# Pressure as a control on the density of ZrHf2N2 (R3m)

Using PBEsol in VASP, the pressure is varied until the density of ZrHf2N2 (R3m) lies within 0.030 g/cm³ of 11.607 g/cm³. The available settings were limited to 0, 2.5, 5 and 10 GPa.

At 0 GPa, the first run yields 11.493 g/cm³.
So far the result is too low, and because pressure raises the density, the search moves to 2.5 GPa. There the calculation gives 11.623 g/cm³.
That result lies close enough to 11.607 g/cm³, so no further run is needed.